**Maximum zone-centre phonon frequency without LO shift of KLaHf2O6 (P4/mmm) as a function of pressure**

Goal: find the pressure at which the maximum zone-centre phonon frequency without LO shift of KLaHf2O6 (P4/mmm) reaches 828.11 cm⁻¹, within 2.00 cm⁻¹. Calculations with MACE-MPA-0+D3(BJ) in MACE 0.3.16 are used to answer this. Available settings for the runs: 0, 1.5, 3 and 6 GPa, and no others.

The search starts at 0 GPa, which gives 787.14 cm⁻¹.

Since the opening run already used the extreme setting and fell short, the search can only move one way from here. Running 3 GPa next: 807.71 cm⁻¹.

A straight line through the last two runs reaches the target near 6.0 GPa. The nearest available setting is 6 GPa, which gives 827.92 cm⁻¹.

This meets the tolerance. Search finished.